Runs with r2SCAN in the unnamed code were made to find the pressure at which AlAs (zinc blende) had a band gap of 1.66 eV, within 0.03 eV. The workflow allowed runs at -2, -1, 0, 1.8, 4.2, 9, 18, 30, 45 and 60 GPa and at no other settings.

The first run, at 0 GPa, gave 1.81 eV. The result was too high. With only one point, the direction was unknown, so 1.8 GPa was tried next, and it gave 1.78 eV. Following a straight line through the last two points, the target was expected at about 9.0 GPa. The next run, at 9 GPa, gave 1.65 eV. This was within the tolerance of the target, and the search ended after three runs.